# A screen of sheets that contain germanium for a chosen effective electron mass

The task: find, among 9 sheets that contain germanium, one with an effective electron mass of 0.101 mₑ, to within 0.020 mₑ. Each candidate is calculated separately with r2SCAN+rVV10 in VASP.

From earlier calculations, the band gap of each candidate is known:

\begin{tabular}{lrr}
\hline
candidate & form & band gap (eV) \\
\hline
ScGeBiTe4 & single layer & 1.0 \\
GeSn2Se3S3 & single layer & 0.9 \\
ZnGeSn2O4 & single layer & 2.7 \\
Ge5Sn3Se4S4 & single layer & 1.0 \\
GeH & 3 layers & 1.4 \\
GeSnS3 & single layer & 2.2 \\
Ge2Sb4Te5Se3 & single layer & 0.7 \\
GeSnSb4Te8 & single layer & 0.6 \\
GeO & single layer & 2.7 \\
\hline
\end{tabular}

Earlier results for sheets that contain germanium give a useful rule. A larger band gap mostly comes with a larger effective electron mass. So the band gap guides the choice. The search begins with ScGeBiTe4, which gives 0.530 mₑ. Too high. We move to a smaller band gap and pick GeSnSb4Te8, whose band gap is 0.6 eV. This gives 0.096 mₑ. The target of 0.101 mₑ is met by GeSnSb4Te8, with 0.096 mₑ.